## AlGa2AsP2 (P3m1): setting the minimum direct gap by pressure

The task for AlGa2AsP2 (P3m1) is to find the pressure that brings its minimum direct gap to 1.66 eV, within 0.02 eV, using PBEsol calculations in Quantum ESPRESSO. Runs can be done at 0, 2, 4 and 6 GPa only.

Starting point 2 GPa yields 1.56 eV. Below target so far. To find out which way to go, the next run is at 4 GPa and gives 1.66 eV. That is within tolerance, so the search stops here.